Which of 10 point defects in crystals that contain carbon has a change in volume per atom of 1.42 %, within 0.08 %? The candidates are calculated one by one with PBEsol in VASP 6.6.1.

Values of the distance to the site's neighbours, known from earlier calculations, are tabulated below for all candidates.

<table>
<tr><th>candidate</th><th>crystal structure</th><th>defect</th><th>mean distance to neighbours (Å)</th></tr>
<tr><td>Zr2TaC2N</td><td>I4/mmm</td><td>Sn-doped, cell of 30 atoms</td><td>2.307</td></tr>
<tr><td>NbC</td><td>rock salt</td><td>Zr-doped, cell of 32 atoms</td><td>2.260</td></tr>
<tr><td>HfTa2C3</td><td>Immm</td><td>6.67% B</td><td>2.272</td></tr>
<tr><td>ZrHf2C3</td><td>P2/m</td><td>8.33% B</td><td>2.354</td></tr>
<tr><td>Lu6ZnSnC2</td><td>P4/mmm</td><td>B-doped, cell of 30 atoms</td><td>2.387</td></tr>
<tr><td>HfTiC2</td><td>P4/mmm</td><td>O-doped, cell of 32 atoms</td><td>2.291</td></tr>
<tr><td>MoSiC2</td><td>P-4m2</td><td>Al-doped, cell of 32 atoms</td><td>2.028</td></tr>
<tr><td>V3WC4</td><td>Pm-3m</td><td>25% B</td><td>2.107</td></tr>
<tr><td>SiSnC2</td><td>P-4m2</td><td>25% N</td><td>2.050</td></tr>
<tr><td>Si4C</td><td>I-4m2</td><td>12.5% Sb</td><td>2.538</td></tr>
</table>

For point defects in crystals that contain carbon, earlier results indicate that the change in volume per atom is mostly larger where the distance to the site's neighbours is larger. The choice of the next candidate follows this.

1. The first crystal calculated is SiSnC2 with 25% N, with the result -0.86 %.
2. The result lies below the target. Moving to a larger distance to the site's neighbours, the next candidate is Zr-doped NbC, at 2.260 Å, and it gives 0.88 %.
3. A straight line through the last two results puts the target at a distance to the site's neighbours of about 2.325 Å. Sn-doped Zr2TaC2N comes nearest among those left, at 2.307 Å. It gives 0.27 %.
4. Against the rule of thumb, Sn-doped Zr2TaC2N lies further from the target than the previous candidate. The distance to the site's neighbours alone therefore does not determine the result, and the search proceeds. With the value too low, ZrHf2C3 with 8.33% B is chosen next for its larger distance to the site's neighbours of 2.354 Å. Its result is 0.84 %.
5. A straight line through the last two results puts the target at a distance to the site's neighbours of about 2.402 Å. Of the remaining candidates, B-doped Lu6ZnSnC2 comes nearest (2.387 Å), and it gives 1.39 %.

This identifies the crystal sought, after five runs.